Using r2SCAN in the unnamed plane-wave code, we calculate the mean nearest-neighbour distance of 16 crystals that contain palladium one by one until one reaches 2.6246 Å within 0.0200 Å. The mean atomic mass of each candidate is already known:

| candidate | mean atomic mass (u) |
|---|---|
| Cr2Pd3Pt3 (Fmmm) | 126.1 |
| FeNi4Pd2Pt (P4mm) | 87.3 |
| Pd2PtRuSi8 (Pmm2) | 61.1 |
| Sr2PdO3 (Immm) | 54.9 |
| Hf2Al3Pd (R-3m) | 90.7 |
| Ba6Pd5O15 (R32) | 61.4 |
| PdRu3 (Cu3Au type) | 102.4 |
| TiPd3 (Cu3Au type) | 91.8 |
| Pd3PtSi8 (C2/m) | 61.6 |
| NiPd2Ir5Si8 (Cm) | 91.1 |
| Ni2PdPtSi2Ge2 (Pm) | 77.5 |
| Ni6Cu2PdSn3 (P-3m1) | 78.5 |
| Pd2Si (antifluorite) | 80.3 |
| TiPdSi2 (Pmc2_1) | 52.6 |
| AlCuPd2 (P4/mmm) | 75.8 |
| Ni2Pd2Ir4Si5Ge3 (Pm) | 91.1 |

Among crystals that contain palladium, a higher mean atomic mass has mostly gone with a larger mean nearest-neighbour distance in earlier results, and the choice follows this.

The first calculation, for Cr2Pd3Pt3, gives 2.7482 Å. Since the value is too high, we pick PdRu3, whose mean atomic mass is lower at 102.4 u. The result is 2.6925 Å. The last two results, joined by a straight line, point to a mean atomic mass near 73.5 u. Among those left, AlCuPd2 at 75.8 u is closest, and it gives 2.6283 Å. That matches the target of 2.6246 Å, so this crystal is the one sought. The search ends after three runs.